For AlSb (zinc blende) we seek the biaxial strain in the (001) plane that brings its density to 4.160 g/cm³, allowing a tolerance of 0.006 g/cm³. The calculations are run with r2SCAN in GPAW 26.7.0. The calculations can be carried out only at the following settings: 0, +1, +2 and +3 %.

The opening run is made at 0 %, and it returns 4.204 g/cm³. It is known that stretching a crystal usually lowers its density. With the present result too high, that points us towards +1 %, and the calculation there gives 4.161 g/cm³. This is within the tolerance, so the search stops here.